# Selecting among crystals with the half-Heusler structure by Drude plasma energy

This section follows a search through 9 crystals with the half-Heusler structure for a Drude plasma energy of 4.42 eV, with a tolerance of 0.20 eV, where each candidate was calculated in turn with PBEsol in the unnamed code.

Earlier calculations give the Fermi velocity of every candidate, and these values are collected in the following table.

| candidate | mean Fermi velocity (×10⁵ m/s) |
|---|---|
| NiSnSb | 6.6 |
| MgAuSn | 10.0 |
| VRuSi | 2.3 |
| MgAgSn | 9.9 |
| PtRhSi | 9.0 |
| InCuAg | 11.8 |
| MgCuSn | 10.0 |
| ZrRuSi | 2.8 |
| AlCuAu | 11.6 |

The choice of candidates was guided by a trend seen earlier for crystals with the half-Heusler structure: where the Fermi velocity is higher, the Drude plasma energy is mostly higher as well.

Starting with MgAgSn, the calculation yields 6.68 eV. To bring the value down, the search moves to a lower Fermi velocity and takes NiSnSb (6.6 ×10⁵ m/s), which gives 6.26 eV. The value is too high, which points to a crystal with a lower Fermi velocity, and VRuSi, whose Fermi velocity is 2.3 ×10⁵ m/s, yields 4.33 eV. This crystal meets the target within the tolerance and ends the search.